# Matching a set bulk modulus among crystals of four elements

The task is to find, among 14 crystals of four elements, one whose bulk modulus is 132.9 GPa within 6.0 GPa. Calculations use SevenNet-0+D3(BJ) in SevenNet 0.13.0, one crystal at a time. The mean nearest-neighbour distance of each candidate, known from earlier calculations:

| candidate | structure | mean nearest-neighbour distance (Å) |
|---|---|---|
| WMo3Se2S6 | Imm2 | 2.4257 |
| Mg2ZrTi3O10 | Cm | 1.9222 |
| GaInSeS2 | Cmc2_1 | 2.3677 |
| ScAlGa2O6 | R3 | 1.9269 |
| Mg2HfSiO6 | R3 | 1.8866 |
| HfSnSe2S2 | P2/m | 2.5921 |
| MgZn4CdO6 | C2 | 2.0036 |
| YScTa2O8 | P2 | 1.9756 |
| LuAlSi2O7 | C2/m | 1.7033 |
| Ba2TaAlO6 | Fm-3m | 2.1558 |
| AlGaIn2Sb4 | R3m | 2.7212 |
| MnZnCd2Te4 | Cm | 2.6974 |
| Cd4Si3GeN8 | P1 | 1.8859 |
| HfTiPb2O6 | Amm2 | 2.0324 |

Earlier results for crystals of four elements show that those with a larger mean nearest-neighbour distance mostly have a lower bulk modulus. This guides the choice here.

The search starts with Mg2ZrTi3O10, which gives 155.5 GPa.

Too high, so next is HfTiPb2O6, with its larger mean nearest-neighbour distance (2.0324 Å). It comes out at 122.8 GPa.

A straight line through the last two results puts the target at a mean nearest-neighbour distance of about 1.9984 Å. Of those left, MgZn4CdO6 comes nearest (2.0036 Å) and gives 126.3 GPa.

To bring the value up, YScTa2O8 follows, whose mean nearest-neighbour distance of 1.9756 Å is smaller. Result: 133.2 GPa.

With this result the search is complete: this crystal meets 132.9 GPa.